Exercise: at which biaxial strain in the (001) plane does the volume per atom of SrCl2 (fluorite) reach 28.618 Å³, within 0.060 Å³? We answer this with PBEsol calculations in GPAW. Consider only 0, +1, +2 and +3 %, since runs at any other setting are not possible here.

We begin at 0 % and obtain 27.400 Å³. The value so far is too low. Since stretching a crystal usually gives it more volume, the next setting is +2 %. It gives 28.198 Å³.

A linear estimate based on the last two runs gives about +3.1 %. At +3 %, the nearest available setting, the result is 28.615 Å³. The value is accepted. In total, three runs were made.

The complete sequence of runs is summarized below.

```
strain (%)  volume per atom (Å³)
0                         27.400
2                         28.198
3                         28.615
```